The target is a volume per atom of 19.8 Å³, with a tolerance of 0.7 Å³. There are 12 crystals of space group R-3 to choose from. We calculate them one at a time, with PET-OMat-S in UPET. We already know the mean atomic mass of each candidate. They are shown in the table below.

| candidate | mean atomic mass (u) |
|---|---|
| KV2SbO8 | 32.6 |
| CdFe2Sb2P6O24 | 29.6 |
| Na3YCl6 | 37.1 |
| Li3FeF6 | 19.1 |
| BaSnB2O6 | 37.4 |
| Li8CrO6 | 13.6 |
| TiGaO3 | 33.1 |
| Na6InAuS4 | 48.2 |
| LiNbS3 | 39.2 |
| CoCu5Sn6 | 90.7 |
| AlCoO3 | 26.8 |
| Ti2AlFeO6 | 27.5 |

Earlier results for crystals of space group R-3 show a trend. Those with a higher mean atomic mass mostly have a larger volume per atom. We use this to guide our choice.

1. We start with Ti2AlFeO6. The calculation gives 10.7 Å³.
2. The result is below what we want. We turn to Na6InAuS4, which has a higher mean atomic mass of 48.2 u. Its calculation gives 25.7 Å³.
3. A straight line through the last two results puts the target at a mean atomic mass of about 40.1 u. Of the remaining candidates, LiNbS3 comes nearest (39.2 u), and it gives 20.0 Å³.

That is a match. The crystal meets the target of 19.8 Å³, and the search ends after three runs.